This section searches 10 crystals of space group C222 for a maximum zone-centre phonon frequency without LO shift of 329 cm⁻¹, within 20 cm⁻¹. Calculations are done individually with MACE, using MACE-MPA-0. Values of mean nearest-neighbour distance for each candidate, from earlier calculations, are listed below.

\begin{tabular}{lr}
\hline
candidate & mean nearest-neighbour distance (Å) \\
\hline
HfTa2Si6 & 2.594 \\
Hf2SnO6 & 1.945 \\
Al3P2N & 2.101 \\
Ta2VSi6 & 2.536 \\
Ti2Al4W3 & 2.633 \\
Ti3Al4Co3Cu2 & 2.556 \\
AgPdSn8 & 2.836 \\
ZrC2O6 & 1.450 \\
Zr2HfTaO8 & 2.056 \\
Ti3NbO8 & 1.974 \\
\hline
\end{tabular}

Earlier results show that maximum zone-centre phonon frequencies without LO shift of crystals of space group C222 mostly fall as their mean nearest-neighbour distances rise. The choice of candidates follows this.

For Ti3NbO8, the first candidate, the calculated maximum zone-centre phonon frequency without LO shift is 621 cm⁻¹. Too high. Moving to a larger mean nearest-neighbour distance, the next run is Ta2VSi6 (mean nearest-neighbour distance 2.536 Å), with a result of 409 cm⁻¹. The linear estimate is a mean nearest-neighbour distance of about 2.748 Å. Among the candidates not yet calculated, AgPdSn8 is closest with 2.836 Å. It gives 138 cm⁻¹. A straight line through the last two results puts the target at a mean nearest-neighbour distance of about 2.625 Å. Of the remaining candidates, Ti2Al4W3 comes nearest (2.633 Å), and it gives 317 cm⁻¹. The result matches the target, which identifies this crystal as the one sought and ends the search.